Target for Zn3CdSe4 (Pmm2): a volume per atom of 26.247 Å³, within 0.060 Å³. I vary the biaxial strain in the (100) plane and calculate each setting with PBE in VASP. I can only run the calculations at 0, +1.2, +2.4 and +3.6 %.

Starting point: 0 %, giving 25.035 Å³. Stretching a crystal usually gives it more volume. With the current value too low, that points me to +1.2 %, and the run there gives 25.409 Å³. Taking the last two points as a straight line puts the target at roughly +3.9 %, so I go to +3.6 %, the nearest setting. It gives 26.220 Å³. This is close enough to 26.247 Å³, and the search ends.